One at a time, 14 crystals of space group Pmm2 are calculated with PBEsol in GPAW 26.7.0 until one gives a bulk modulus of 80 GPa within 4 GPa. Earlier calculations give the mean nearest-neighbour distance of each candidate, as listed below.

```
candidate   mean nearest-neighbour distance (Å)
GaInBiAs                                 2.6137
Cd3HgSe2S2                               2.5678
Al2In2Sb3P                               2.5732
SiGe                                     2.3958
Nb2AsP                                   2.5476
SrTi2PbO6                                2.0268
Hg4TeSe3                                 2.6827
ZrHfTeO3                                 2.1712
B4SbAsP2                                 2.0238
CdGeCS                                   2.1177
AlIn3As4                                 2.5442
SiGe2Pb                                  2.5168
MgGeCS                                   2.1039
LiScTeS                                  2.5012
```

Guided by earlier results for crystals of space group Pmm2, in which a larger mean nearest-neighbour distance mostly accompanies a lower bulk modulus, the search picks candidates accordingly.

First in line is Al2In2Sb3P, with a bulk modulus of 54 GPa. Since the value is too low, SiGe is tried next, having a smaller mean nearest-neighbour distance of 2.3958 Å. It yields 82 GPa. Matching the target of 80 GPa, this crystal is the one sought, found after two runs.